**Which of the crystals that contain chromium has the wanted band gap?**

Which of 10 crystals that contain chromium has a band gap of 2.927 eV, within 0.100 eV? We calculate the band gap with PBE0 in VASP, one candidate at a time. The structures used here come from an earlier relaxation with r2SCAN, not with the method of the present calculations. Here are the candidates with their mean atomic mass, which is known in advance.

| candidate | mean atomic mass (u) |
|---|---|
| CuCrO2 (R-3m) | 36.88 |
| CrAuO2 (R-3m) | 70.24 |
| CrPO4 (Cmcm) | 24.49 |
| Na2CrNiF7 (Imma) | 26.33 |
| Na3CrI6 (P-31c) | 88.24 |
| Na3CrCl6 (P-31c) | 33.37 |
| Na3CrBr6 (P-31c) | 60.04 |
| Na3CrF6 (P-31c) | 23.50 |
| CrAgO2 (R-3m) | 47.97 |
| Rb3Cr2Cl9 (P6_3/mmc) | 48.53 |

The choice of candidate is guided by earlier results for crystals that contain chromium, in which a higher mean atomic mass mostly came with a smaller band gap.

A first calculation for CrAgO2 gives 3.505 eV.

That is too high. Moving to a higher mean atomic mass, we take Na3CrBr6, whose mean atomic mass is 60.04 u. Its result is 4.010 eV.

Against the rule of thumb, Na3CrBr6 took us further from the target. The mean atomic mass is clearly not the only factor, so the search continues. Since the result is above the target, we look for a higher mean atomic mass. CrAuO2, at 70.24 u, gives 2.870 eV.

With a result this close to 2.927 eV, this crystal is the answer, found after three runs.